### What pressure gives Ir (fcc) the Grüneisen parameter we are after

The aim here is to find the pressure at which Ir (fcc) has a Grüneisen parameter of 2.240, give or take 0.030, using calculations with PET-OMAD-S in UPET 0.3.1. Any answer has to come from a short list, since runs are available at 0, 4, 8 and 12 GPa and nowhere in between.

The first run, at 4 GPa, gives 2.598. Too high, then. Since one result says nothing about the direction of change, a further run follows at 8 GPa, producing 2.310. The change was in the right direction, though too small. Pushing on to 12 GPa gives 2.245. Close enough to the target of 2.240, that result ends the search.

The table that follows brings together every run mentioned so far, in the order in which it was made.

| pressure (GPa) | Grüneisen parameter at 300 K |
|---|---|
| 4 | 2.598 |
| 8 | 2.310 |
| 12 | 2.245 |